To find the strain along [11-20] under uniaxial stress that gives GaP (wurtzite) a mean nearest-neighbour distance of 2.3433 Å within 0.0004 Å, I ran PET-OMAD-S calculations in UPET 0.3.1. Settings other than -1.2, 0, +1.2 and +2.4 % cannot be run.

I started at +2.4 %, which gives 2.3521 Å. The value so far is too high. Since stretching a crystal usually moves its atoms apart, the next run was +1.2 %, which gave 2.3520 Å.

The value moved toward the target but did not reach it. At 0 %, further along, it is 2.3519 Å. Since the last step helped but not enough, the next setting is -1.2 %, which gives 2.3433 Å. This meets the target of 2.3433 Å within the tolerance, and the search stops after four runs.